We search 11 crystals of space group Pmmm for a mean nearest-neighbour distance of 2.17 Å, allowing a tolerance of 0.02 Å. Each candidate is treated individually with the unnamed plane-wave code at the r2SCAN level.

Known values of mean atomic mass for the candidates are given below.

| candidate | mean atomic mass (u) |
|---|---|
| Zr2Pb2N3F3 | 69.59 |
| Ti3MoSi4 | 43.99 |
| BaZrHfPbO6 | 71.02 |
| Sc2AlInN4 | 35.97 |
| Hf2Pb2N3F3 | 87.04 |
| MnZnNiRh | 70.48 |
| Pb2TeS | 143.51 |
| NiIrW2 | 154.65 |
| BaSrHfSnO6 | 61.81 |
| Ti3TaMn4 | 68.04 |
| Ti2Pb2N3F3 | 60.91 |

As earlier results for crystals of space group Pmmm show, candidates whose mean atomic mass is higher usually have a mean nearest-neighbour distance that is larger as well. The search is steered by this trend. The first candidate is NiIrW2, with a calculated mean nearest-neighbour distance of 2.64 Å. The value lies above the target. The next candidate, Hf2Pb2N3F3, has a lower mean atomic mass of 87.04 u and gives 2.25 Å. A linear estimate from the two most recent results suggests a mean atomic mass of approximately 73.17 u. The nearest remaining candidate is BaZrHfPbO6, with 71.02 u, which yields 2.25 Å. With the result too high, Ti2Pb2N3F3 is selected for its lower mean atomic mass (60.91 u). Its calculated value is 2.16 Å. With this result, the desired crystal has been found after four runs in total.